## Searching crystals of three elements for a target effective electron mass

Question: which of 11 crystals of three elements reaches an effective electron mass of 0.255 mₑ, within 0.020 mₑ? I answer it one calculation at a time, with PBE in CP2K.

I start from the band gaps calculated earlier for each candidate.

```
candidate,band gap (eV)
Na8SO3 (Pm-3m),1.728
ZrSnO4 (C2),2.615
Zn2GeO3 (P3m1),0.676
Al2InSb3 (P3m1),0.431
Ti3Sn3N8 (P-6),1.442
ZnHgF4 (I4_1/amd),1.526
CsPt2Se3 (R-3m),1.027
Al3In4As7 (C2),0.319
YAlN2 (P3m1),1.721
Ba3HfO5 (I4/mcm),2.623
Pb2SbBr (P3m1),0.379
```

My choice follows earlier results for crystals of three elements, in which the effective electron mass is mostly larger where the band gap is larger.

The first calculation, for Na8SO3, gives 0.302 mₑ. The result is above the target, so the next pick has a smaller band gap. That is ZnHgF4, with 1.526 eV, and it gives 0.320 mₑ. The result for ZnHgF4 moved away from the target, against the rule of thumb. So the band gap is not all that counts. I continue. To bring the value down, a crystal with a smaller band gap is chosen. This is Ti3Sn3N8 (1.442 eV), which gives 0.469 mₑ. Ti3Sn3N8 went the wrong way, contrary to the rule of thumb. The band gap does not decide everything. The search goes on. We are above the target, which points to a smaller band gap. The next candidate is Zn2GeO3, with a band gap of 0.676 eV, and it gives 0.272 mₑ. That is the crystal sought. I needed four runs to find it.